## Determination of the strain along [0001] under uniaxial stress that yields a target volume per atom in Li2TaNbO6 (R-3)

For Li2TaNbO6 (R-3), the strain along [0001] under uniaxial stress is sought that yields a volume per atom of 10.858 Å³, with a tolerance of 0.007 Å³. Answers are obtained from SevenNet-0 calculations carried out with SevenNet 0.13.0. The set of settings at which runs were possible comprises -3.6, -2.4, -1.2 and 0 % and no others.

A first calculation is made at 0 %, giving 11.001 Å³.

The current value is too high. As stretching a crystal usually gives it more volume, the appropriate next setting is -1.2 %, for which the calculation returned 10.955 Å³.

A linear estimate based on the last two runs places the target near -3.7 %. The closest available setting is -3.6 %, which yields 10.857 Å³.

This falls within the tolerance, and the search is accordingly concluded.